The question is at which pressure the volume per atom of B2CS (R3m) reaches 8.687 Å³, within 0.010 Å³. Calculations with PBEsol in VASP 6.6.1 answer it. Runs are available only at 0, 1.5, 3 and 4.5 GPa.

The first setting is 0 GPa. It gives 8.932 Å³.

So far the result is too high. Because pressure lowers the volume per atom, the search moved to 3 GPa. That run gave 8.749 Å³.

From a straight line through the last two runs, the target lies at about 4.0 GPa. At 4.5 GPa, the nearest setting, the result is 8.681 Å³.

The target of 8.687 Å³ is reached within the tolerance. The search ends here after three runs.